Search among 13 films that contain gallium for a band gap of 1.696 eV, within 0.070 eV. Each candidate is calculated separately with LDA, using VASP 6.6.1.

Previous calculations provide the mean nearest-neighbour distance of all candidates. They are collected in the following table.

| candidate | crystal structure | film | mean nearest-neighbour distance (Å) |
|---|---|---|---|
| GaAgO2(11-20) | P3m1 | 4.6 Å | 1.8989 |
| Ga2SbN(110) | – | 9 Å, N at the surface | 2.1677 |
| GaAs(10-10) | wurtzite | 13.7 Å | 2.4040 |
| GaIn2AsP2(010) | Imm2 | 18.3 Å | 2.4171 |
| GaInAsP(11-20) | R3m | 4.0 Å | 2.3640 |
| GaIn2P3(100) | Imm2 | 8.0 Å | 2.3866 |
| AlGaPN(11-20) | P3m1 | 8.6 Å | 2.0157 |
| GaInAsN(11-20) | P3m1 | 3.5 Å | 2.0538 |
| Ga2O3(100) | C2/m | 5.9 Å | 1.8502 |
| AlGa2P3(11-20) | P3m1 | 3.8 Å | 2.2691 |
| SmGa2Pd2(100) | I4/mmm | 4.1 Å | 2.5552 |
| GaN(110) | zinc blende | 9.5 Å | 1.8875 |
| GaIr(110) | CsCl type | 10.8 Å | 2.5427 |

For films that contain gallium, earlier results indicate that the band gap is mostly smaller where the mean nearest-neighbour distance is larger. The choice of candidates follows this trend.

1. The first candidate is GaAs(10-10). Its band gap comes out at 0.845 eV.
2. To raise the result, Ga2SbN(110) is taken next, with a smaller mean nearest-neighbour distance of 2.1677 Å. It gives 0.000 eV.
3. Against expectation, Ga2SbN(110) moved the result away from the target. The mean nearest-neighbour distance alone does not determine the outcome. The search goes on. Since the value is below the target, we move to a smaller mean nearest-neighbour distance and take Ga2O3(100), whose mean nearest-neighbour distance is 1.8502 Å. The result is 2.347 eV.
4. Fitting a straight line to the last two results gives a mean nearest-neighbour distance of roughly 1.9383 Å. Of those left, GaAgO2(11-20) (1.8989 Å) is nearest, and its value is 1.069 eV.
5. From the last two results, a straight line places the target near a mean nearest-neighbour distance of 1.8750 Å. Nearest among those left: GaN(110) (1.8875 Å). Result: 1.683 eV.

The tolerance is met, and the search ends with this crystal.